We look among 12 crystals of space group P6_3/mmc for one with a mean nearest-neighbour distance of 2.12 Å, within 0.03 Å. The candidates are calculated one after the other with LDA, using VASP. The mean atomic mass of each candidate is known already. The values are these:

| candidate | mean atomic mass (u) |
|---|---|
| Cr2AlC | 35.75 |
| GaInO2 | 54.14 |
| Fe3Ge | 60.04 |
| LiScO2 | 20.97 |
| ZrNb2C | 72.26 |
| Cu3Ge | 65.82 |
| MoN | 54.98 |
| CdO | 64.20 |
| Ru2B3 | 46.91 |
| GaTe | 98.66 |
| Mg3Ir | 66.28 |
| LiInO2 | 38.44 |

Among crystals of space group P6_3/mmc, a higher mean atomic mass has mostly gone together with a larger mean nearest-neighbour distance in earlier results, and this is used to choose among the candidates.

1. The first candidate is Ru2B3, whose mean nearest-neighbour distance comes out as 2.04 Å.
2. Since the value falls short of the target, the next candidate should have a higher mean atomic mass. This is GaInO2, at 54.14 u, which yields 2.05 Å.
3. The result is below the target. We therefore move to a higher mean atomic mass and take Fe3Ge (60.04 u), which gives 2.45 Å.
4. The last two results, taken on a straight line, point to a mean atomic mass of about 55.17 u. We therefore take MoN, whose mean atomic mass of 54.98 u is nearest, and obtain 2.14 Å.

So MoN is the crystal sought, with a value of 2.14 Å against 2.12 Å, found after four runs in all.